We sought the crystal among 8 crystals that contain molybdenum whose band gap is 2.050 eV, within 0.100 eV. The band gap was calculated for one candidate at a time with LDA in ABINIT.

Earlier calculations provide the formation energy for every candidate. These values are given in the following table.

```
candidate         formation energy (eV/atom)
SrMoO4 (I4_1/a)                      -2.8683
NbWMo2 (Heusler)                     -0.1109
Re3MoO12 (Cmmm)                      -2.0842
W3MoO12 (Cmmm)                       -2.4077
Ba2WMoO8 (I-4)                       -2.8895
TiMoN2 (P-6m2)                       -1.4800
MoS2 (R3m)                           -1.0975
Mo3P2C (R32)                         -0.4188
```

The search is guided by a trend seen in earlier results for crystals that contain molybdenum. In these, a higher formation energy is mostly accompanied by a smaller band gap.

Re3MoO12 was calculated first and gave a band gap of 0.000 eV. The last result fell short of the target. We therefore moved to a lower formation energy and calculated Ba2WMoO8 (-2.8895 eV/atom), obtaining 4.126 eV. A straight line through the last two results puts the target at a formation energy of about -2.4843 eV/atom. Of the remaining candidates, W3MoO12 comes nearest, at -2.4077 eV/atom, and it gave 0.222 eV. A linear estimate from the last two results places the target near a formation energy of -2.6333 eV/atom. The closest remaining candidate is SrMoO4 (-2.8683 eV/atom), which gave 3.699 eV. The search ended without a match. Given the results so far and the rule that guided the search, the wanted crystal should have a formation energy between -2.8683 eV/atom and -2.4077 eV/atom. None of the untried candidates falls within this interval. The closest result was that of SrMoO4, at 3.699 eV.